The search covers 11 crystals of space group R3m, with a band gap of 1.9 eV, within 0.1 eV, as the aim. One candidate at a time is calculated with GLLB-SC in GPAW. All structures used here had previously been relaxed with PBE+D3(BJ). Each candidate's mean atomic mass, known beforehand, is given below.

```
candidate    mean atomic mass (u)
Sb2TeSeS                       96
GePbAsP                        96
ZnSiN2                         30
SnPbAsP                       108
BiSbSe3                       114
In2SeS                         85
WSeS                           98
W4SeS7                         87
Sb2TeSe2                      106
SbAsTe2S                       97
Bi2Sb2Te3S3                   114
```

Among crystals of space group R3m, a higher mean atomic mass has mostly come with a smaller band gap in earlier results, which guides the selection. The first candidate is W4SeS7, with a band gap of 1.4 eV. This result is too low, so a crystal with a lower mean atomic mass is taken next: In2SeS, with a mean atomic mass of 85 u. It gives 1.2 eV. Contrary to the rule of thumb, In2SeS lies further from the target, which shows that the mean atomic mass does not decide alone. The search continues. Since the result is too low, ZnSiN2 is taken next, with its lower mean atomic mass of 30 u. It gives 1.9 eV. This crystal matches the target, and the search ends here.